To find which of 13 crystals that contain lead has a minimum direct gap within 0.1 eV of 1.2 eV, I calculated the candidates in turn with HSE06@PBE, using GPAW. The atomic positions and cells were taken from a prior PBEsol relaxation.

These are the candidates, each with its known mean atomic mass:

```
candidate           mean atomic mass (u)
NbInPb2O6 (P4/mmm)                  71.8
CdPbS2 (Pmmn)                       95.9
PbSb2O6 (P-31m)                     60.7
CsKPb2Cl6 (P4/mmm)                  79.9
Cs2Pb2Br3F3 (Pmm2)                  97.7
Zn3PbTe4 (P6_3mc)                  114.2
ZrGePbO6 (P2)                       51.9
PbBr2 (rutile)                     122.3
ZrAl2PbO6 (Imm2)                    44.8
BaSn2PbO6 (Imm2)                    67.8
SrPbSe2 (R-3m)                     113.2
Cd2Pb2SeS3 (P3m1)                  101.8
MgPb2TeSe2 (P-3m1)                 120.7
```

Earlier results for crystals that contain lead show that those with a higher mean atomic mass mostly have a smaller minimum direct gap, so I used that to guide my choice. I started with ZrGePbO6, whose minimum direct gap came out at 3.9 eV. Too high. Next I took MgPb2TeSe2, whose mean atomic mass is higher (120.7 u), and got 1.2 eV. So this one fits, and I did not need to look further.